# Mean nearest-neighbour distance of Al3InN4 (P3m1) as a function of strain along [0001] under uniaxial stress

This search uses PET-OMat-S in UPET 0.3.1 to find out at which strain along [0001] under uniaxial stress the mean nearest-neighbour distance of Al3InN4 (P3m1) comes to 1.9213 Å, within 0.0020 Å. The available settings are limited to -3.6, -2.4, -1.2 and 0 %.

The first run, at 0 %, gives 1.9250 Å.

−1.2 % comes next, because the value is too high and stretching a crystal usually moves its atoms apart. This run gives 1.9169 Å. None of the available settings works. Results for −1.2 % and 0 % lie on either side of 1.9213 Å, and there is no setting in between. Of the two, 0 % is closer at 1.9250 Å, and a straight-line estimate reaches 1.9213 Å at about −0.5 %.